**Matching a target electron affinity within films that contain lead**

The study searches 13 films that contain lead for one with an electron affinity of 2.733 eV, within 0.100 eV. We compute the electron affinity for one candidate after another, using HSE06@PBE in GPAW 26.7.0. We take the crystal structures as relaxed with PBEsol and do not relax them again. The table below lists the band gap of every candidate from earlier calculations.

```
candidate        crystal structure    film  band gap (eV)
PbTe(110)                rock salt  11.4 Å            0.6
MgPbSeS(11-20)                 R3m   4.0 Å            3.3
CdPbS2(11-20)                 R-3m   4.0 Å            2.8
Pb5SeS4(010)                  Immm   5.9 Å            2.0
SnPb2TeSe2(010)               Imm2   6.2 Å            1.2
ZnPbS2(010)                     Cm   3.7 Å            3.5
Sn2PbO3(010)                P2_1/m   3.9 Å            2.3
PbSO3(010)                  P2_1/m   8.0 Å            3.7
BaPbS2(11-20)                 R-3m   4.3 Å            3.2
SrPbF4(11-20)                 R-3m   4.1 Å            6.5
PbBrF(100)                  P4/nmm   6.2 Å            3.5
CdPbSe2(100)                Pmn2_1   6.1 Å            1.3
Sn3PbO8(100)                  Cmmm  10.2 Å            1.7
```

Among films that contain lead, a larger band gap mostly goes with a smaller electron affinity, according to earlier results. The search uses this to pick the next candidate.

The search starts with PbTe(110) and yields 4.110 eV.

Since the value lies above the target, we choose a larger band gap and calculate Pb5SeS4(010) (2.0 eV), which gives 2.656 eV.

This crystal meets 2.733 eV, and the search concludes.